Which of these 14 crystals of space group Cmmm reaches a maximum zone-centre phonon frequency without LO shift of 825 cm⁻¹? A miss of up to 20 cm⁻¹ is allowed. We compute the maximum zone-centre phonon frequency without LO shift of one candidate after another, using r2SCAN in VASP 6.6.1.

Each candidate's bulk modulus is already known from earlier work. Here they are.

| candidate | bulk modulus (GPa) |
|---|---|
| VAl | 155.2 |
| Si3GeO8 | 296.1 |
| ScNbO4 | 202.0 |
| ZrGeO4 | 227.8 |
| Si2SnPbO8 | 238.7 |
| AlMo | 191.2 |
| GeSn3O8 | 226.1 |
| TaAl | 167.5 |
| SiGeO4 | 283.0 |
| Al3Pt5 | 225.5 |
| TiSi | 137.7 |
| NbAl | 153.6 |
| TaSi | 189.8 |
| VMo | 234.4 |

Earlier results for crystals of space group Cmmm show a pattern. Those with a higher bulk modulus mostly have a higher maximum zone-centre phonon frequency without LO shift. This guides our choice.

1. ScNbO4 comes first. Its maximum zone-centre phonon frequency without LO shift is 804 cm⁻¹.
2. A higher bulk modulus should bring the value up. So we try Al3Pt5, at 225.5 GPa. The result is 374 cm⁻¹.
3. Against the rule of thumb, Al3Pt5 takes us further from the target. The bulk modulus is clearly not the only factor. We keep going. A higher bulk modulus should bring the value up. So we try Si3GeO8, at 296.1 GPa. The result is 933 cm⁻¹.
4. The last two results, joined by a straight line, point to a bulk modulus of roughly 282.5 GPa. Next: SiGeO4 (283.0 GPa), result 906 cm⁻¹.
5. Drawing a straight line through the last two results suggests a bulk modulus of about 243.7 GPa. Next is Si2SnPbO8, which comes nearest with 238.7 GPa. It returns 825 cm⁻¹.

With 825 cm⁻¹, Si2SnPbO8 is on target. We needed five runs.